The task is to find which of 10 sheets that contain boron comes to an in-plane Young's modulus of 232 N/m, allowing 6 N/m. The candidates are calculated with PBEsol in VASP 6.6.1, one at a time. Earlier calculations give the mean nearest-neighbour distance for every candidate, as shown in the following table.

```json
[
  {"candidate": "AlBAs2", "mean nearest-neighbour distance (Å)": 2.055},
  {"candidate": "B3PN2", "mean nearest-neighbour distance (Å)": 1.537},
  {"candidate": "Al3BP4", "mean nearest-neighbour distance (Å)": 2.057},
  {"candidate": "AlBSb2", "mean nearest-neighbour distance (Å)": 2.256},
  {"candidate": "B6P5N", "mean nearest-neighbour distance (Å)": 1.703},
  {"candidate": "AlBN2", "mean nearest-neighbour distance (Å)": 1.535},
  {"candidate": "AlB3N4", "mean nearest-neighbour distance (Å)": 1.497},
  {"candidate": "AlBP2", "mean nearest-neighbour distance (Å)": 1.963},
  {"candidate": "B6PN5", "mean nearest-neighbour distance (Å)": 1.479},
  {"candidate": "BAs", "mean nearest-neighbour distance (Å)": 1.946}
]
```

Among sheets that contain boron, the in-plane Young's modulus has mostly been found to decrease as the mean nearest-neighbour distance becomes larger in earlier results, so this helped decide which candidate to try next. Starting with B6P5N, the in-plane Young's modulus comes out as 147 N/m. The value is too low. The next choice is therefore B6PN5, which has a smaller mean nearest-neighbour distance of 1.479 Å, and its result is 234 N/m. This result is close enough to the target of 232 N/m, so the search ends with this crystal after two runs.